We want to find the strain along [1-100] under uniaxial stress at which MgZn5O6 (P3m1) has a volume per atom of 11.811 Å³, give or take 0.006 Å³. The runs use PET-MAD-S 1.6 in UPET. Only the settings -2, -1, 0, +1 and +2 % can be computed, and the search is restricted to these values.

The first run, at 0 %, gives 11.799 Å³. The result so far is too low, and stretching a crystal usually gives it more volume. On that basis the search continues with +2 %, which returns 11.856 Å³. With the target between the values at 0 % and +2 %, we choose +1 % next and obtain 11.828 Å³. Settings 0 % and +1 % bracket the target of 11.811 Å³, but neither result lies within the tolerance, and there is no available setting between them. The best we can report is 0 %, which gave 11.799 Å³. Linear interpolation between the two places the target at about +0.4 %.

All runs from this section are summarised below, listed in the order in which they were done.

\begin{tabular}{lr}
\hline
strain (\%) & volume per atom (Å³) \\
\hline
0 & 11.799 \\
2 & 11.856 \\
1 & 11.828 \\
\hline
\end{tabular}